The aim is to find, among 10 films that contain gallium, one whose band gap comes to 0.9 eV, within 0.1 eV. I ran PBEsol in VASP 6.6.1 for one candidate at a time.

Earlier calculations give the mean nearest-neighbour distance for all candidates. I list them below.

| candidate | crystal structure | film | mean nearest-neighbour distance (Å) |
|---|---|---|---|
| AlGaInP3(11-20) | P3m1 | 5.9 Å | 2.3694 |
| GaIn4As2P3(11-20) | R3m | 4.2 Å | 2.4628 |
| SrGaCu2(11-20) | R-3m | 8.5 Å | 2.5690 |
| Sc2Al4Ga3N9(010) | – | 14 Å, Sc at the surface | 1.9159 |
| AlGaAu(110) | P4mm | 10.8 Å | 2.5761 |
| LiGaPd2(110) | Heusler | 8.4 Å | 2.5327 |
| GaN(110) | rock salt | 4.5 Å | 2.0661 |
| Al2GaSb3(010) | Cm | 6.5 Å | 2.6564 |
| ScGaO3(100) | C2/m | 12.5 Å | 1.8844 |
| AgGaS2(110) | I-42d | 16.0 Å | 2.3134 |

For films that contain gallium, the earlier data suggest a pattern: the mean nearest-neighbour distance and the band gap mostly move in opposite directions. So when I needed a smaller band gap, I looked at candidates with a larger mean nearest-neighbour distance.

First I calculated LiGaPd2(110) and got 0.0 eV. The result was below the target, so the next run was AgGaS2(110), with its smaller mean nearest-neighbour distance of 2.3134 Å. It gave 1.4 eV. From a linear estimate through the last two results, the target lies near a mean nearest-neighbour distance of 2.3917 Å. The closest remaining candidate is AlGaInP3(11-20), at 2.3694 Å. It gave 0.5 eV. After three runs, I stopped the search without a match. Judging from the results so far and the rule that guided the search, the wanted crystal should have a mean nearest-neighbour distance between 2.3134 Å and 2.3694 Å, but none of the untried candidates lies in that range. The closest result was that of AlGaInP3(11-20), at 0.5 eV.